**Which pressure gives MnCo2Si (Heusler) the wanted lattice parameter a**

For MnCo2Si (Heusler), the pressure giving a lattice parameter a of 5.6215 Å within 0.0030 Å is sought by calculation (PBE, GPAW). Only the following settings are open for runs: 0, 2.5, 5 and 7.5 GPa.

First run at 0 GPa: 5.6410 Å.
Current value: too high. Since pressure usually shortens the lattice parameters, the next setting is 2.5 GPa. Result: 5.6202 Å.
That meets the target 5.6215 Å within tolerance. Search stopped after two runs.
By interpolation between the runs, the exact value 5.6215 Å corresponds to about 2.34 GPa.